Screening films that contain lead for a target electron affinity

We look among 14 films that contain lead for one with an electron affinity of 3.780 eV, within 0.040 eV. The candidates are calculated one after the other with PBE, using CP2K. The calculations use structures that had previously been relaxed with PBEsol.

For each candidate, the band gap is already known from previous calculations. These values are collected below.

<table>
<tr><th>candidate</th><th>crystal structure</th><th>film</th><th>band gap (eV)</th></tr>
<tr><td>Sn4Pb2Te3Se3(110)</td><td>P2/m</td><td>11.3 Å</td><td>0.23</td></tr>
<tr><td>Pb5TeS4(110)</td><td>I4/m</td><td>6.7 Å</td><td>0.79</td></tr>
<tr><td>Pb6TeSe2S3(100)</td><td>C2/m</td><td>19.2 Å</td><td>0.25</td></tr>
<tr><td>Si2PbC3(11-20)</td><td>P3m1</td><td>9.9 Å</td><td>0.47</td></tr>
<tr><td>Pb5SeS4(11-20)</td><td>R-3m</td><td>8.4 Å</td><td>1.20</td></tr>
<tr><td>MoPbO4(001)</td><td>I4_1/a</td><td>9.0 Å</td><td>2.44</td></tr>
<tr><td>Pb4TeSe2S(110)</td><td>P4mm</td><td>9.2 Å</td><td>0.49</td></tr>
<tr><td>Pb3TeSeS(11-20)</td><td>P3m1</td><td>10.9 Å</td><td>0.62</td></tr>
<tr><td>Cd2PbS3(100)</td><td>Imm2</td><td>4.2 Å</td><td>2.54</td></tr>
<tr><td>Pb5Te4Se(110)</td><td>I4/mmm</td><td>6.4 Å</td><td>0.84</td></tr>
<tr><td>Sn4PbSe5(100)</td><td>I4/mmm</td><td>8.5 Å</td><td>0.69</td></tr>
<tr><td>Pb2Bi2Te5(010)</td><td>Cm</td><td>12.7 Å</td><td>0.74</td></tr>
<tr><td>Pb5Se3S2(100)</td><td>I4/mmm</td><td>8.5 Å</td><td>1.05</td></tr>
<tr><td>Pb3Te2Se(10-10)</td><td>P-3m1</td><td>7.7 Å</td><td>0.57</td></tr>
</table>

Among films that contain lead, a larger band gap has mostly gone together with a smaller electron affinity in earlier results, and this is used to choose among the candidates.

1. We start with Pb6TeSe2S3(100). Its electron affinity is 4.002 eV.
2. As the result lies above the target, the next choice is Pb3Te2Se(10-10), with a larger band gap of 0.57 eV. It gives 3.998 eV.
3. Since the value exceeds the target, the next candidate should have a larger band gap. This is Pb5Se3S2(100), at 1.05 eV, which yields 3.469 eV.
4. From the last two results, a straight line suggests a band gap of about 0.77 eV. The remaining candidate closest to this is Pb5TeS4(110) (0.79 eV), giving 3.370 eV.
5. The result for Pb5TeS4(110) runs against the expected tendency and moves away from the target. Other things besides band gap must play a part, so the search continues. As the result lies below the target, the next choice is Pb3TeSeS(11-20), with a smaller band gap of 0.62 eV. It gives 3.887 eV.
6. Assuming a straight line through the last two results gives an estimated band gap of 0.66 eV. Of the candidates still open, Sn4PbSe5(100), with 0.69 eV, is closest. It gives 3.771 eV.

This is the crystal that was sought, so the search stops after six runs.